Pressure needed for a given mean nearest-neighbour distance in HfTiS2O2 (Cmmm)

This search varies the pressure for HfTiS2O2 (Cmmm). The target is a mean nearest-neighbour distance of 2.147 Å, give or take 0.004 Å. The calculations use MACE-MPA-0 in MACE. We can run at 0, 4, 8, 12 and 16 GPa. No other settings are possible.

First run: at 0 GPa, the value is 2.189 Å. The value so far is too high. We know that pressure usually brings the atoms closer together. This points to 4 GPa as the next setting. It gives 2.170 Å. By a linear estimate, the target lies at about 8.8 GPa. The next run is at 8 GPa, the nearest available setting. It yields 2.145 Å. This falls within the tolerance of the target value, 2.147 Å. The search ends after three runs.